We want to find the biaxial strain in the (0001) plane at which Co2Ni3Si10 (R-3m) has a density of 4.901 g/cm³, with a tolerance of 0.010 g/cm³. To do this, we run PBEsol calculations in VASP at several settings. Keep in mind that the search is limited to the settings -1.6, -0.8, 0, +0.8 and +1.6 %, because runs can only be carried out at these.

We begin at 0 % and obtain 5.001 g/cm³.

The result so far is too high. Since stretching a crystal usually lowers its density, the next setting should lie on the side that corrects this, so we ran +1.6 %, which gave 4.896 g/cm³. This meets the target within the tolerance, and the search stops here. All together, two runs were made.